Task: among 12 crystals that contain phosphorus, find one with a volume per atom of 21.74 Å³, within 0.60 Å³. Each candidate is calculated separately with PBEsol in VASP. The following table gives the mean atomic mass, which is known in advance for all candidates:

\begin{tabular}{lr}
\hline
candidate & mean atomic mass (u) \\
\hline
AlIn4Sb2P3 (R3m) & 82.27 \\
Y4P3S (Pm-3m) & 60.08 \\
Ca2AuP (Heusler) & 77.03 \\
ScTaP2 (P3m1) & 71.96 \\
Al3In3Sb4P2 (P3m1) & 81.20 \\
GaIn2Bi2P (I-4m2) & 124.72 \\
ZnSn5BiAsP2 (Amm2) & 100.48 \\
Ba2SbPO6 (Fm-3m) & 52.34 \\
Li2GaPTe (P4/mmm) & 48.44 \\
ZnP2 (P4\_12\_12) & 42.44 \\
BPO4 (P1) & 17.63 \\
NbMnP (Pnma) & 59.61 \\
\hline
\end{tabular}

The choice is guided by earlier results for crystals that contain phosphorus, where a larger volume per atom is mostly found together with a higher mean atomic mass.

Starting with ZnSn5BiAsP2, the result is 25.89 Å³. That is too high, so the next candidate should have a lower mean atomic mass: AlIn4Sb2P3, with 82.27 u. It gives 27.79 Å³. For AlIn4Sb2P3, the value moved the wrong way. The mean atomic mass alone does not decide the outcome, so we keep going. Since the result is too high, we pick a crystal with a lower mean atomic mass, namely NbMnP (59.61 u), and get 12.74 Å³. A straight line through the last two results puts the target at a mean atomic mass of about 73.16 u. Among the candidates left, ScTaP2 comes nearest (71.96 u), and it gives 16.85 Å³. Next, a linear estimate from the last two results gives a mean atomic mass of about 86.65 u, so Al3In3Sb4P2 (81.20 u) is calculated. It gives 28.74 Å³. The last two results, joined by a straight line, point to a mean atomic mass of about 75.76 u. Of those left, Ca2AuP with 77.03 u is nearest. It yields 21.89 Å³. This crystal matches the target of 21.74 Å³ within the tolerance, so it is the one we were looking for.